Setting the volume per atom of MnZn3Te3Se (Amm2) through the pressure

Which pressure gives MnZn3Te3Se (Amm2) a volume per atom of 25.85 Å³, within 0.09 Å³? Runs with PBEsol in GPAW 26.7.0 settle the question. Calculations are available only at the following settings: 0, 1, 2 and 4 GPa.

The search begins at 0 GPa, with a result of 26.82 Å³. The result is too high, and because pressure lowers the volume per atom, the next setting is 2 GPa. It yields 25.89 Å³. The target of 25.85 Å³ is thus met within the tolerance, and the search stops here.